Finding the biaxial strain in the (010) plane that gives Ba2Ni5Ge4 (C2/m) the wanted mean nearest-neighbour distance

We're searching for the biaxial strain in the (010) plane that gives Ba2Ni5Ge4 (C2/m) a mean nearest-neighbour distance of 2.512 Å, plus or minus 0.002 Å, by running PET-OMat-S in UPET at several settings. The set of possible runs is limited to -1.6, -0.8, 0, +0.8 and +1.6 %.

Our first setting is 0 %, and it gives 2.522 Å.

The value so far is too high. We know that stretching a crystal usually moves its atoms apart, so the next setting should lie on the side that corrects this. That points to -0.8 %, which gives 2.513 Å. This is close enough to the target of 2.512 Å, and we can stop.